### Biaxial strain in the (010) plane as a control on the mean nearest-neighbour distance of Mo2Se3S (Imm2)

Using r2SCAN+D3(BJ) in VASP, we look for the biaxial strain in the (010) plane that brings the mean nearest-neighbour distance of Mo2Se3S (Imm2) to 2.4971 Å, within 0.0010 Å. The answer has to come from a fixed set of settings, because runs are possible only at -1, 0, +1 and +2 %.

A first calculation at 0 % gives 2.4826 Å. The last value is too low, and stretching a crystal usually moves its atoms apart. So we step to +1 %, where the calculation returns 2.4900 Å. The last two runs, joined by a straight line, put the target at about +2.0 %. We take +2 % as the nearest setting and find 2.4972 Å. We are now within the tolerance, so no further run is needed. The search takes three runs in total.